# Volume per atom of Ge (diamond) as a function of strain along [111] under uniaxial stress

Target: volume per atom of Ge (diamond) equal to 23.068 Å³ ± 0.020 Å³, varying the strain along [111] under uniaxial stress. Method: LDA, run in SIESTA. Only the settings 0, +0.75, +1.5 and +2.25 % can be computed.

At 0 % the calculation yields 22.772 Å³.

It is known that stretching a crystal usually gives it more volume. With the present value too low, the next run uses +1.5 % and gives 23.005 Å³.

A straight line through the two most recent runs puts the target at roughly +1.91 %. The next run uses +2.25 %, the closest possible setting, and yields 23.125 Å³.

None of the available settings gives a result within the tolerance of the target value. The results for +1.5 % and +2.25 %, which are neighbours, enclose 23.068 Å³. The closer one belongs to +2.25 % and amounts to 23.125 Å³. Linear interpolation places the target at about +1.89 %.